To find the biaxial strain in the (0001) plane at which Mg2ZnO3 (P-3m1) attains a minimum direct gap of 2.93 eV, within 0.02 eV, we performed a series of LDA calculations with CP2K 2026.2. Since runs are possible only at -2, -1, 0, +1 and +2 %, the answer is restricted to these values.

At 0 %, the initial run gives 3.09 eV. This value is too high, and since a single run does not show in which direction to proceed, a second calculation was performed at -1 %, giving 3.17 eV. From a linear estimate through the previous two runs, the target should lie at about +2.0 %. The closest setting that can be used is +2 %, and it gives 2.92 eV. This is close enough to the target of 2.93 eV to fall within the tolerance, which ended the search.